## The biaxial strain in the (0001) plane at which GaBSbP (P3m1) reaches the target minimum direct gap

At which biaxial strain in the (0001) plane does the minimum direct gap of GaBSbP (P3m1) reach 0.194 eV, within 0.030 eV? Calculations with PBEsol in VASP are used to find out. No setting other than 0, +1.5, +3 and +4.5 % is available for a run.

The search begins at 0 %, which gives 0.813 eV. A value too high at the extreme setting leaves settings on one side only. Of these, +3 % comes next. Its result is 0.379 eV. A straight line through the last two runs reaches the target at about +4.3 %. The nearest available setting is +4.5 %, which gives 0.187 eV. With the target at 0.194 eV, the result falls within the tolerance. The search therefore stops.